### Search among crystals that contain tin for a set transverse speed of sound

Which of these 13 crystals that contain tin has a transverse speed of sound of 1.745 km/s, within 0.090 km/s? We calculate the transverse speed of sound one candidate at a time, using SevenNet-0 in SevenNet. From earlier calculations, the mean nearest-neighbour distance of every candidate is known. It is listed below.

| candidate | structure | mean nearest-neighbour distance (Å) |
|---|---|---|
| ZrGe2SnO8 | Cmmm | 1.9537 |
| CuAg6Pd5Sn4 | Fmm2 | 2.8352 |
| ZrNiSn | half-Heusler | 2.6679 |
| TiSnPb2O6 | Fm-3m | 2.1632 |
| Al2SnPbO6 | R3 | 1.9859 |
| Si2Sn2C | R3m | 2.2678 |
| NiAgPd4Sn2 | Pmmm | 2.8048 |
| GaAgSn2O6 | R3 | 2.0651 |
| Li4Mg2Sn2SeS7 | P1 | 2.4436 |
| Ti3SnPb2O9 | P-3m1 | 2.1408 |
| SiSn3O8 | R-3 | 1.9243 |
| Si5Ge8Sn6C | Pm | 2.4424 |
| Zn4Sn4Sb2AsP5 | P1 | 2.4737 |

For crystals that contain tin, earlier results show a trend: those with a larger mean nearest-neighbour distance mostly have a lower transverse speed of sound. The search uses this. The first run is on Al2SnPbO6. It gives 3.063 km/s. Too high. Next is a crystal with a larger mean nearest-neighbour distance: Li4Mg2Sn2SeS7, at 2.4436 Å. It gives 2.283 km/s. The last two results, on a straight line, point to a mean nearest-neighbour distance of about 2.7593 Å. NiAgPd4Sn2 (2.8048 Å) is nearest and gives 1.703 km/s. This crystal fits the target 1.745 km/s. The search ends here, after three runs.